Here the search runs over 9 crystals of space group I4mm that contain germanium, seeking a shear modulus of 53.95 GPa within 2.00 GPa. We compute one candidate at a time, with SevenNet-0 in SevenNet.

Earlier calculations give the following values of mean nearest-neighbour distance for the candidates.

| candidate | mean nearest-neighbour distance (Å) |
|---|---|
| W3MoSi7Ge | 2.6184 |
| LaNi2SiGe | 2.5151 |
| VSiGe | 2.6089 |
| BaAuSi2Ge | 2.7348 |
| LaIn2SiGe | 2.8151 |
| BaIn2AuGe | 2.9114 |
| WSiGe | 2.6593 |
| BaAl2AuGe | 2.7592 |
| MoSiGe | 2.6552 |

Earlier results for crystals of space group I4mm that contain germanium show that those with a larger mean nearest-neighbour distance mostly have a lower shear modulus. This guides the choice of the next candidate. Our first choice is BaAl2AuGe. Its shear modulus is 16.39 GPa. The result lies below the target. We therefore move to VSiGe, with a smaller mean nearest-neighbour distance of 2.6089 Å, and obtain 62.54 GPa. From a straight line through the last two results, the target should lie at a mean nearest-neighbour distance of about 2.6369 Å. Among the remaining crystals, MoSiGe is closest with 2.6552 Å. Its result is 54.05 GPa. So this crystal is the answer, matching 53.95 GPa closely enough.